Target substitution energy in tin-doped crystals: candidate search

Which of 11 tin-doped crystals has a substitution energy of 0.728 eV, within 0.070 eV? The substitution energy is calculated with MACE-MPA-0+D3(BJ) in MACE for one candidate at a time. Change in volume per atom from earlier calculations, by candidate:

| candidate | crystal structure | defect | change in volume (%) |
|---|---|---|---|
| AlGaCu2O4 | P-3m1 | Sn-doped, cell of 32 atoms | 3.04 |
| Sb2Te2S | P1 | Sn-doped, cell of 30 atoms | -0.18 |
| AlGa5AsP5 | Pm | Sn-doped, cell of 24 atoms | 1.68 |
| TaAlO4 | I4_1md | Sn-doped, cell of 36 atoms | 2.53 |
| AlGaH6 | Imma | Sn-doped, cell of 32 atoms | 5.93 |
| Al5InP6 | Cm | Sn-doped, cell of 24 atoms | 1.45 |
| Al6As3P2N | P31m | Sn-doped, cell of 36 atoms | 1.45 |
| InP | zinc blende | Sn-doped, cell of 32 atoms | -0.02 |
| Ga4As3P | P3m1 | Sn-doped, cell of 32 atoms | 1.02 |
| PbTiO3 | P4mm | Sn-doped, cell of 40 atoms | 1.13 |
| AlAgS2 | P3m1 | Sn-doped, cell of 36 atoms | 2.18 |

The choice relies on earlier results for tin-doped crystals: where the change in volume per atom is larger, the substitution energy is mostly higher.

Sn-doped Sb2Te2S is calculated first: -0.342 eV.

Below target. Sn-doped Al5InP6, whose change in volume per atom is larger at 1.45 %, gives 1.243 eV.

By a linear estimate from the last two results, the target lies at about 0.92 % in change in volume per atom. Next is Sn-doped Ga4As3P (1.02 %): 0.743 eV.

This crystal is the one sought. Search complete.